For 15 crystals that contain carbon, the band gap is computed candidate by candidate with HSE06 in VASP until one reaches 5.131 eV within 0.200 eV.

Prior values of mean atomic mass for every candidate are given in the table below.

| candidate | mean atomic mass (u) |
|---|---|
| SiC (P3m1) | 20.05 |
| Mg2C (antifluorite) | 20.21 |
| Ta3MoC4 (Pm-3m) | 85.86 |
| Sc2SeC (R3m) | 45.22 |
| Li2CO3 (P6_3/mcm) | 12.31 |
| Hf2CN4 (P-3m1) | 60.72 |
| ZrC (rock salt) | 51.62 |
| NaCN (Pmmn) | 16.34 |
| MgCN2 (I-42d) | 16.08 |
| Na3LiC2O6 (P-6m2) | 16.33 |
| In4SeC2S (I-4) | 74.29 |
| HC2N3 (Cmc2_1) | 11.18 |
| Al4CN2O (I-42m) | 20.49 |
| Mg2HgC3N6 (C2/m) | 30.77 |
| Si7C (Pmm2) | 26.08 |

Among crystals that contain carbon, previous calculations indicate that those with a higher mean atomic mass mostly have a smaller band gap, which is used to select the next candidate. The search starts with Na3LiC2O6: 4.886 eV. The last value lies below the target. Moving to a lower mean atomic mass, Li2CO3 (12.31 u) is calculated, and 5.818 eV is obtained. The next candidate, MgCN2 (I-42d), has a higher mean atomic mass of 16.08 u, chosen because the last result was too high. Its result is 5.429 eV. The search concludes with a negative result. From the values obtained and the guiding rule, the mean atomic mass of the sought crystal is bounded by 16.08 u and 16.33 u. No untried candidate falls between these bounds. The closest result, 4.886 eV, was obtained for Na3LiC2O6, after three runs in total.